The goal is a band gap of 0.611 eV for AlBPN (P-6m2), with a tolerance of 0.006 eV, and the setting we vary is the biaxial strain in the (0001) plane. Each run is a PBE+D3(BJ) calculation in VASP 6.6.1. Runs exist for -2.4, -1.6, -0.8 and 0 %. Those are the only settings we can pick from.

We start at 0 % and get 0.564 eV. So the opening run was at the edge of the range, and it gave too low a value. There is no room to go further out, which means every remaining candidate is on one side. We take −1.6 % next and get 0.623 eV. Somewhere between −1.6 % and 0 % the target must be reached, so we try −0.8 % next and get 0.595 eV. The search ends without a match. Settings −1.6 % and −0.8 % are neighbours, and the target of 0.611 eV lies between their results, but neither result is within the tolerance. The closer of the two is −1.6 %, at 0.623 eV. Drawing a straight line between the two results, the target would be reached at about −1.26 %.